# Which pressure gives HgAsI2N (Amm2) the desired lattice parameter a

For HgAsI2N (Amm2), we search for the pressure that gives a lattice parameter a of 3.9276 Å within 0.0100 Å. The runs use rev-vdW-DF2 in Quantum ESPRESSO. Calculations are available only at 0, 1.5, 3 and 6 GPa.

We start at 0 GPa. This gives 4.0258 Å. Because pressure usually shortens the lattice parameters, a result that is too high points to 3 GPa. That setting gives 3.8575 Å.

The last two runs suggest, by a straight line, about 1.8 GPa. The closest setting we can use is 1.5 GPa. It yields 3.9257 Å. The tolerance is met, and the search ends here.

All runs described above are listed below in order.

```
pressure (GPa)   a (Å)
0               4.0258
3               3.8575
1.5             3.9257
```